We search for the biaxial strain in the (0001) plane that brings the mean nearest-neighbour distance of Te (P3_121) to 2.9114 Å within 0.0005 Å, using PBE+D3(BJ) in GPAW 26.7.0. The setup permits calculations at -2.4, -1.6, -0.8 and 0 % and at no other settings.

Starting at 0 %, the result is 2.9078 Å. Because the first run sits at an end of the range and falls short, the search continues on the one remaining side. Setting -1.6 % follows and yields 2.9143 Å.

The straight line through the two latest runs hits the target at about -0.89 %. We take -0.8 %, the nearest setting, and obtain 2.9111 Å. This is close enough to 2.9114 Å to meet the tolerance, so no further runs follow.